Among 15 point defects in crystals that contain tellurium, the goal is a change in volume per atom of 9.95 %, within 0.30 %. Candidates are calculated individually with r2SCAN using VASP. The table below lists the distance to the site's neighbours of each candidate, as known from earlier calculations.

| candidate | crystal structure | defect | mean distance to neighbours (Å) |
|---|---|---|---|
| MgCdHgTe3 | P3m1 | 16.7% Cu | 2.60 |
| ZnCdHg2Te4 | Pmm2 | In-doped, cell of 32 atoms | 2.86 |
| Mg6TeSe3S2 | P3m1 | Cl-doped, cell of 48 atoms | 2.66 |
| Cd2HgTe2Se | P3m1 | 25% As | 2.64 |
| Cd2TeSe | R3m | Hg-doped, cell of 28 atoms | 2.78 |
| HgTe | zinc blende | 12.5% Sb | 3.00 |
| NbAu3Te4 | P-43m | Cd-doped, cell of 32 atoms | 2.80 |
| AgInTe2 | R-3m | Zn-doped, cell of 28 atoms | 2.91 |
| GaAgTe2 | I-42d | Li-doped, cell of 32 atoms | 2.70 |
| PbTe | rock salt | Ru-doped, cell of 32 atoms | 2.79 |
| Te5Se | C2 | Sb-doped, cell of 36 atoms | 2.86 |
| Hg3Te2Se | I-4m2 | S-doped, cell of 30 atoms | 2.62 |
| Cu2HgSnTe4 | I-42m | 25% Pb | 3.10 |
| GePbTeS | R3m | 25% As | 2.56 |
| VAg3Te4 | P-43m | Se-doped, cell of 32 atoms | 2.55 |

For point defects in crystals that contain tellurium, earlier results show that those with a larger distance to the site's neighbours mostly have a larger change in volume per atom. That helps decide which candidate to try next.

The first candidate, MgCdHgTe3 with 16.7% Cu, gives -2.01 %. That is too low, so the next candidate should have a larger distance to the site's neighbours: Cu2HgSnTe4 with 25% Pb, with 3.10 Å. It gives 9.75 %. This crystal matches the target within tolerance, which ends the search.